### Tuning the density of Ti2NbN3 (Immm) through the biaxial strain in the (001) plane

The aim of this part of the work was to locate the biaxial strain in the (001) plane for which the density of Ti2NbN3 (Immm) equals 6.242 g/cm³ within a tolerance of 0.007 g/cm³. The calculations were carried out with SevenNet-l3i5 in SevenNet. Since runs are possible only at 0, +0.75, +1.5 and +2.25 %, the answer is restricted to these values.

An initial calculation at 0 % yields 6.338 g/cm³.

It is known that stretching a crystal usually lowers its density. As the current result was too high, this pointed to +1.5 % as the next setting, and the run there gave 6.242 g/cm³.

The result is thus within the tolerance, and the search concluded after two runs in total.